At what biaxial strain in the (10-10) plane does AlGa2Sb3 (P3m1) have a density of 4.92 g/cm³, within 0.01 g/cm³? r2SCAN runs in the unnamed plane-wave code are used to find out. At -1, 0, +1 and +2 % a run is possible, and at no other setting.

Starting at 0 % yields 5.07 g/cm³. Current value: too high. It is known that stretching a crystal usually lowers its density. Accordingly, +1 % comes next and gives 4.99 g/cm³. Drawing a straight line through the last two results puts the target at about +1.9 %. The run at +2 %, the nearest setting, gives 4.92 g/cm³. This lies within the tolerance. Done in three runs.